Calculations with PBEsol in ABINIT are performed on one candidate at a time to find which of 8 crystals of space group R3m that contain nitrogen has a Fermi velocity of 5.7 ×10⁵ m/s, within 0.1 ×10⁵ m/s.

The mean atomic mass is already known for each candidate and is listed in the following table.

| candidate | mean atomic mass (u) |
|---|---|
| MnCoN2 | 35.47 |
| ZrHfGeN | 89.09 |
| HfTiCN | 63.09 |
| ZrHfSiN | 77.95 |
| B2SbN | 39.35 |
| ZrVCN | 42.05 |
| ZrHfCN | 73.93 |
| HfWCN | 97.09 |

For crystals of space group R3m that contain nitrogen, it is known from earlier results that the Fermi velocity is mostly higher where the mean atomic mass is higher. This relation served as a guide in the search.

Calculation of ZrHfGeN as the first candidate yields 6.1 ×10⁵ m/s. This result is too high, so a crystal with a lower mean atomic mass is taken next: ZrHfSiN, with a mean atomic mass of 77.95 u. It gives 5.8 ×10⁵ m/s. The target of 5.7 ×10⁵ m/s is reached within the tolerance, and the search was completed after two runs with this crystal.